Finding a crystal with a given maximum instantaneous d-shell moment among crystals of the Cu3Au type

This example searches among 12 crystals of the Cu3Au type. The goal is a maximum instantaneous d-shell moment of 1.73 μB, within 0.08 μB. Each run calculates one candidate with PBEsol+DMFT in w2dynamics. Structure relaxation was done earlier, with r2SCAN. The calculations assume a paramagnet at 600 K. Earlier calculations give the maximum lasting d-shell moment of each candidate. They are listed below.

```
candidate  max. lasting moment of a d shell (μB)
CrRh3                                       1.98
Fe3Pt                                       2.26
VIr3                                        0.14
AlNi3                                       0.15
TaRu3                                       0.14
Ti3Al                                       0.23
TaCo3                                       0.22
Ni3Pb                                       0.10
NbAl3                                       0.10
Ni3Ru                                       0.46
Mn3Si                                       2.37
FePt3                                       2.92
```

What do earlier results tell us? For crystals of the Cu3Au type, the maximum instantaneous d-shell moment is mostly larger when the maximum lasting d-shell moment is larger. We pick candidates with this in mind.

1. First we calculate CrRh3. This gives 2.83 μB.
2. The result lies above the target. So we turn to Ti3Al, which has a smaller maximum lasting d-shell moment of 0.23 μB. Its value is 1.68 μB.

So this is the crystal we wanted. The search took two runs.